# Screening crystals that contain tin by volume per atom

The task is to find which of 14 crystals that contain tin comes to a volume per atom of 25.30 Å³, allowing 0.80 Å³. The candidates are calculated with LDA in CP2K, one at a time. The mean atomic mass of each candidate is already known and is listed in the table below.

<table>
<tr><th>candidate</th><th>mean atomic mass (u)</th></tr>
<tr><td>SnC3O8 (C2)</td><td>23.56</td></tr>
<tr><td>MnNi2Sn (Heusler)</td><td>72.76</td></tr>
<tr><td>Cd2Sn2TeSe3 (P4/mmm)</td><td>103.34</td></tr>
<tr><td>TiSn2Se2S4 (Cm)</td><td>63.50</td></tr>
<tr><td>SnPb3Te3S (P4/mmm)</td><td>144.40</td></tr>
<tr><td>MoSnS4 (P-6m2)</td><td>57.15</td></tr>
<tr><td>MgSnO3 (R32)</td><td>38.20</td></tr>
<tr><td>MgZnGeSnO6 (R3)</td><td>37.70</td></tr>
<tr><td>YSn3 (Cu3Au type)</td><td>111.26</td></tr>
<tr><td>MgSnO2 (P4mm)</td><td>43.75</td></tr>
<tr><td>Si3Ge2Sn (P3m1)</td><td>58.04</td></tr>
<tr><td>MoSnSe4 (P2/m)</td><td>88.42</td></tr>
<tr><td>SnPbTeSe (Pmm2)</td><td>133.12</td></tr>
<tr><td>Sn4PbTe4Se (I4/mmm)</td><td>127.14</td></tr>
</table>

Previous results for crystals that contain tin indicate that the volume per atom is mostly larger where the mean atomic mass is higher. This relation guided the search.

MoSnSe4 is calculated first, with a result of 22.19 Å³. This is too low, so the next candidate has a higher mean atomic mass: Cd2Sn2TeSe3, with 103.34 u. It gives 24.87 Å³. This result is close enough to the target of 25.30 Å³, so the search ends with this crystal after two runs.